Finding a crystal with a chosen shear modulus among crystals that contain indium

Which of 11 crystals that contain indium has a shear modulus of 22 GPa, within 3 GPa? I calculate the shear modulus candidate by candidate with PBE+D3(BJ) in VASP. From earlier calculations I already have the mean nearest-neighbour distance for every candidate:

| candidate | structure | mean nearest-neighbour distance (Å) |
|---|---|---|
| AlInAg2Cl8 | P-1 | 2.4385 |
| NaInBr4 | P3m1 | 2.8763 |
| GaIn3Se4 | Pm | 2.5870 |
| InBiTeSe2 | R3m | 2.8510 |
| In4Se3S | Pm | 2.6155 |
| Ga3InS4 | P3m1 | 2.3917 |
| InBPN | R3m | 1.8120 |
| InN | rock salt | 2.3349 |
| GaInS2 | P-3m1 | 2.4415 |
| In4Te2SeS | Cm | 2.6700 |
| NaInI4 | P3m1 | 3.0913 |

In earlier results for crystals that contain indium, the ones with a larger mean nearest-neighbour distance have mostly shown a lower shear modulus. This guides which candidate I try next.

1. I start with GaInS2. Its shear modulus comes out as 18 GPa.
2. With the result below the target, I go to a smaller mean nearest-neighbour distance and calculate Ga3InS4 (2.3917 Å). It gives 21 GPa.

Ga3InS4 meets the target of 22 GPa with 21 GPa. The search took two runs.